### Searching crystals that contain cobalt for a crystal with the wanted mean nearest-neighbour distance

The task is to find, among 13 crystals that contain cobalt, one whose mean nearest-neighbour distance is 2.363 Å, within 0.009 Å. I calculate candidates one by one with PBEsol in VASP.

I start from the known mean atomic mass of the candidates, listed here.

| candidate | mean atomic mass (u) |
|---|---|
| CoRu3 (C2/m) | 90.54 |
| MnCoTe2 (Pmma) | 92.27 |
| Co11Rh (Pmm2) | 62.60 |
| Mn2Co3Ni3 (Pmm2) | 57.84 |
| V7Co (I4/mmm) | 51.94 |
| CoGe (CsCl type) | 65.78 |
| AlInFe2Co4 (P4/nmm) | 61.15 |
| TiTa2NbCo8 (P3m1) | 81.18 |
| CoNi4Pt2RuSi8 (Cm) | 63.10 |
| CoNiPd2Si4 (P2_1/m) | 55.35 |
| MnCoSn2 (P2/m) | 87.82 |
| ZrCo2Si6 (Immm) | 41.96 |
| Ti3Co8Mo (R3m) | 59.25 |

Among crystals that contain cobalt, a higher mean atomic mass mostly goes with a larger mean nearest-neighbour distance, according to earlier results. That guides which candidate I try.

For MnCoSn2, the first candidate, the mean nearest-neighbour distance comes out at 2.597 Å. Too high, so I move to a lower mean atomic mass. ZrCo2Si6 has 41.96 u and comes out at 2.368 Å. This lies within the tolerance, so the search ends with this crystal after two runs.